Tuning the Fermi velocity of Ag (fcc) through the pressure

Calculations with r2SCAN in VASP locate the pressure at which the Fermi velocity of Ag (fcc) comes to 14.796 ×10⁵ m/s, accepting a deviation of 0.020 ×10⁵ m/s. We compute this quantity only at 0, 3, 6 and 9 GPa.

We start at 0 GPa and obtain 14.657 ×10⁵ m/s. Because the first run sits at an extreme setting and its value falls short of the target, every remaining candidate lies on one side. The next run uses 6 GPa and yields 14.909 ×10⁵ m/s. Drawing a straight line through the two latest results places the target at about 3.3 GPa. At the nearest setting, 3 GPa, we find 14.790 ×10⁵ m/s. This run satisfies the tolerance and completes the search.